# Finding the right biaxial strain in the (100) plane for the minimum direct gap of Ba3ZrTi2O9 (Cmm2)

To find the biaxial strain in the (100) plane at which Ba3ZrTi2O9 (Cmm2) has a minimum direct gap of 2.802 eV (within 0.005 eV), I did a series of r2SCAN runs with VASP 6.6.1. The calculations can only be run at -0.8, 0, +0.8 and +1.6 %.

To begin with I did a run at 0 % and got 2.835 eV.
That is above the target. To see which way the value moves, a second run was needed, and at +1.6 % it gave 2.767 eV.
Drawing a straight line through the last two results gives about +0.78 % for the target. The closest setting I could use was +0.8 %, and there the result was 2.804 eV.
That falls within the tolerance, so no further runs were needed.